**Finding the biaxial strain in the (0001) plane that gives ZrHfN2 (P-6m2) a desired density**

At which biaxial strain in the (0001) plane does the density of ZrHfN2 (P-6m2) come to 11.16 g/cm³, within a tolerance of 0.03 g/cm³? To answer this, a series of PET-MAD-S 1.6 calculations was run in UPET. Calculations are available only at -3.6, -2.4, -1.2 and 0 %, so the answer can be given only in terms of these settings.

The search begins at 0 %, where the calculation yields 10.50 g/cm³. The value obtained so far is too low, and since stretching a crystal usually lowers its density, the next run was placed at -2.4 %, which gave 10.93 g/cm³. Drawing a straight line through the two most recent runs places the target at roughly -3.7 %, so the next run is made at the nearest available setting, -3.6 %, and gives 11.15 g/cm³. The result is thus within the tolerance, which concludes the search after three runs.

All of the calculations mentioned in this section are gathered in the following table, which preserves the order in which they were made.

```
strain (%),density (g/cm³)
0,10.50
-2.4,10.93
-3.6,11.15
```